The task is to find, among 10 arsenic-doped crystals, a crystal whose maximum gap near the Fermi level is 0.65 eV within 0.02 eV. We use LDA in CP2K and calculate one candidate after the other.

For each candidate, the change in volume per atom is known from earlier calculations, as shown in the table.

```
candidate,crystal structure,defect,change in volume (%)
Cd3Te2Se,P3m1,"As-doped, cell of 36 atoms",-0.36
CaCd2P2,P-3m1,"As-doped, cell of 30 atoms",0.66
Mo2TeSe3,P3m1,"As-doped, −1.5% biaxial strain in the (0001) plane, cell of 54 atoms",-0.99
GaAlP2,R3m,"As-doped, +4.5% biaxial strain in the (0001) plane, cell of 28 atoms",0.39
Mo4Te5S3,Pm,"As-doped, cell of 24 atoms",-0.47
Mo2Se3S,P3m1,"As-doped, cell of 24 atoms",-0.33
Zn2TeSe,R3m,"As-doped, cell of 28 atoms",-0.46
GaP,zinc blende,"As-doped, cell of 32 atoms",0.70
Si3Ge2,Cm,"As-doped, cell of 30 atoms",0.22
Ge2Bi2Te5,P-3m1,"As-doped, cell of 36 atoms",-1.93
```

To choose the next candidate, we use a trend seen in earlier results for arsenic-doped crystals: those with a larger change in volume per atom mostly have a larger maximum gap near the Fermi level.

For As-doped Ge2Bi2Te5, our first candidate, the calculation gives 0.37 eV.

That is too low, so the next candidate should have a larger change in volume per atom: As-doped Mo4Te5S3, with -0.47 %. It gives 0.34 eV.

Unexpectedly, As-doped Mo4Te5S3 lands further from the target than before. The change in volume per atom alone does not decide the result. We keep searching. Since we are below the target, we move to a larger change in volume per atom and try As-doped Si3Ge2, with a change in volume per atom of 0.22 %. This gives 0.44 eV.

Since we are below the target, we move to a larger change in volume per atom and try As-doped CaCd2P2, with a change in volume per atom of 0.66 %. This gives 0.79 eV.

A straight line through the last two results puts the target at a change in volume per atom of about 0.48 %. Of the remaining candidates, As-doped GaAlP2 (0.39 %) comes nearest, and it gives 0.65 eV.

At 0.65 eV, the result for As-doped GaAlP2 meets the target of 0.65 eV. In total, five runs were made.